### Finding the pressure at which Sc3InN4 (Pm-3m) reaches a target lattice parameter a

At what pressure is the lattice parameter a of Sc3InN4 (Pm-3m) 4.482 Å, to within 0.006 Å? We find out with LDA calculations in the unnamed plane-wave code. Runs are possible only at 0, 5, 10, 15 and 20 GPa.

The first try uses 10 GPa and yields 4.417 Å. The current result is too low. It is known that pressure usually shortens the lattice parameters. This points to 5 GPa, which gives 4.447 Å. The last two runs, joined by a straight line, point to about -0.8 GPa. The next run, at 0 GPa, the nearest available setting, gives 4.479 Å. The value falls within the tolerance. No further run is needed.